# Reaching a target Fermi velocity for VMoN2 (P4/mmm) by adjusting the pressure

The target is a Fermi velocity of 4.74 ×10⁵ m/s for VMoN2 (P4/mmm). A deviation of up to 0.02 ×10⁵ m/s is acceptable. We change the pressure and calculate with PBEsol in VASP. Only the following settings can be chosen for a run: 0, 5, 10 and 20 GPa.

Our starting point is 0 GPa. There the calculation gives 4.40 ×10⁵ m/s.

A result that is too low at the outermost setting leaves only one direction open. The subsequent run therefore used 10 GPa, for which the value was 4.58 ×10⁵ m/s.

From the last two runs, a linear estimate gives about 18.9 GPa. The nearest available setting is 20 GPa. It yields 4.75 ×10⁵ m/s.

This result is within the tolerance. No more runs are needed.

The next table repeats each run from the steps above. The rows follow the order of the runs.

| pressure (GPa) | mean Fermi velocity (×10⁵ m/s) |
|---|---|
| 0 | 4.40 |
| 10 | 4.58 |
| 20 | 4.75 |